**Tuning the band gap of PbTe (rock salt) by biaxial strain in the (110) plane**

The band gap of PbTe (rock salt) should come to 1.29 eV, within 0.01 eV. I search over the biaxial strain in the (110) plane, with GLLB-SC in GPAW 26.7.0. All structures had been relaxed with PBE first. I can only run the calculation at -1.5, -1, -0.5 and 0 %.

At 0 % the result is 1.56 eV. I started at one end of the available settings and the value was too high. Every remaining setting lies on one side. With -0.5 % the value is 1.48 eV.

A straight line through the last two runs reaches the target at about -1.69 %. The nearest setting available is -1.5 %, which gives 1.29 eV. This result is within the tolerance, so no further runs are needed.